# Screening crystals that contain tungsten for a target Young's modulus

This search goes through 9 crystals that contain tungsten, calculating the Young's modulus of each in turn with SevenNet-0 in SevenNet, until one reaches 121 GPa within 3 GPa.

Known values of the volume per atom, from earlier calculations, for each candidate:

```
candidate	volume per atom (Å³)
CoPdW8Si2 (P422)	14.855
W2MoN3 (Imm2)	10.389
HfWO5 (C2/m)	14.504
VW3Si5 (Imm2)	13.734
Ta2WMo (Immm)	17.027
CoW (R-3m)	13.361
TiNiWMo (F-43m)	14.627
HfWO4 (P4/mmm)	10.917
ZrHfW3Mo (R3m)	18.585
```

Earlier results for crystals that contain tungsten show that those with a larger volume per atom mostly have a lower Young's modulus. This guides the choice.

A first calculation, for TiNiWMo, returns 132 GPa. That is too high, so a crystal with a larger volume per atom is next: CoPdW8Si2, whose volume per atom is 14.855 Å³. It gives 167 GPa. The result for CoPdW8Si2 moved away from the target, against the rule of thumb, so volume per atom is not all that counts. The search goes on. Since the result exceeds the target, Ta2WMo follows, with a larger volume per atom of 17.027 Å³, and yields 122 GPa. That matches the target of 121 GPa, so this is the crystal the search was looking for. Total: three runs.